Which biaxial strain in the (0001) plane gives MoS2 (P6_3/mmc) the right volume per atom

At which biaxial strain in the (0001) plane does MoS2 (P6_3/mmc) reach a volume per atom of 17.614 Å³, within 0.050 Å³? We answer that by running PBE+D3(BJ) calculations in VASP. Keep in mind that the choices are 0, +1.2, +2.4 and +3.6 %. We can't do a run at any other setting.

First try: +2.4 %, which gives 17.961 Å³. The value so far is too high, and we know that stretching a crystal usually gives it more volume. That points us to +1.2 %, which gives 17.611 Å³. That's within the tolerance of the target, so we can stop here.